We want to find the strain along [1-100] under uniaxial stress at which Hf6CN5 (P-3m1) has a density of 13.450 g/cm³, to within 0.006 g/cm³. The calculations are done with PET-OMat-S in UPET 0.3.1. Each run must use one of the settings -1, -0.5, 0, +0.5 and +1 %. Other settings are not available.

The first run, at 0 %, gives 13.508 g/cm³.

Known from physics: stretching a crystal usually lowers its density. With the current value too high, the search moves to +0.5 % and obtains 13.477 g/cm³.

A straight line through the last two runs reaches the target at about +0.94 %. The nearest available setting is +1 %, which gives 13.447 g/cm³.

Since this value is within the tolerance, we stop here, after three runs.